The task was to find the strain along [1-100] under uniaxial stress at which the volume per atom of Ti2ZnNiO6 (R3) reached 9.93 Å³, within 0.01 Å³. This was determined with PBEsol calculations in VASP. No runs could be made outside the settings -3, -2, -1 and 0 %.

Run one was done at -2 % and gave 9.96 Å³. The last result was too high. The next setting, -3 %, was chosen on the side indicated by the fact that stretching a crystal usually gives it more volume. It gave 9.93 Å³. The result met the target of 9.93 Å³ within the tolerance, so no further runs were made.